# Exercise: setting the uniaxial stress of GaAlAs2 (P-4m2) by changing the strain along [100] under uniaxial stress

Using GFN1-xTB in tblite, we search for the strain along [100] under uniaxial stress at which the uniaxial stress of GaAlAs2 (P-4m2) equals 0.36 GPa within 0.08 GPa. You can only run the calculation at the following settings: -1, -0.5, +0.5 and +1 %.

Our first run is at +1 %. The result is 0.75 GPa.
We move to −0.5 %, since the value so far is too high and more stretching needs more tensile stress. This run gives −0.41 GPa.
A straight line through the last two runs reaches the target at about +0.50 %. The nearest available setting is +0.5 %, which gives 0.39 GPa.
We are within the tolerance now, so the search stops here after three runs.